The question here is at which biaxial strain in the (10-10) plane the in-plane stress of Lu3CuTe2S3 (P-62m) reaches 0.9 GPa, within 0.1 GPa. I answered it with MACE-MPA-0 calculations in MACE 0.3.16. Only a fixed set of settings could be run, namely -3, -1.5, +1.5 and +3 %.

A first run at -3 % resulted in -0.8 GPa. The last result was too low, and because more stretching needs more tensile stress, the following run used -1.5 %. It returned -0.2 GPa. From a straight line through the previous two runs, I estimated about +1.2 %. The nearest setting available was +1.5 %, where the value came out as 0.5 GPa. The last two runs, joined by a straight line, point to about +3.2 %. I therefore calculated at +3 % and obtained 1.0 GPa. This is within the tolerance, so the search ended there after four runs.